Question: which of 8 crystals of three elements has an effective hole mass of 1.5 mₑ, within 0.1 mₑ? Method: PBE+D3(BJ) in CP2K, one candidate per run. The geometries used here come from an earlier relaxation with PBEsol.

For each candidate, the minimum direct gap is known from earlier calculations. The values follow.

```json
[
  {"candidate": "Si5SnC6 (R3)", "minimum direct gap (eV)": 2.8},
  {"candidate": "Cs2SiSe3 (C2/m)", "minimum direct gap (eV)": 2.2},
  {"candidate": "Mg6AsP3 (R-3m)", "minimum direct gap (eV)": 0.8},
  {"candidate": "BiSbO4 (P2_1/c)", "minimum direct gap (eV)": 1.5},
  {"candidate": "Li5AsO (F-43m)", "minimum direct gap (eV)": 0.4},
  {"candidate": "Al3AsP2 (P3m1)", "minimum direct gap (eV)": 2.4},
  {"candidate": "LiAg7O4 (C2/m)", "minimum direct gap (eV)": 0.5},
  {"candidate": "Al3GaO6 (Cm)", "minimum direct gap (eV)": 4.1}
]
```

Within crystals of three elements, the effective hole mass is mostly larger where the minimum direct gap is larger. Earlier results show this trend. It guides which candidate comes next.

The first candidate is LiAg7O4. Its effective hole mass comes out at 0.5 mₑ. This is too low. A crystal with a larger minimum direct gap is next: BiSbO4, with 1.5 eV. It gives 1.2 mₑ. A linear estimate from the last two results gives a minimum direct gap of about 1.9 eV. The closest remaining candidate is Cs2SiSe3, at 2.2 eV. The result is 1.5 mₑ. That is close enough to 1.5 mₑ. This crystal is the one looked for.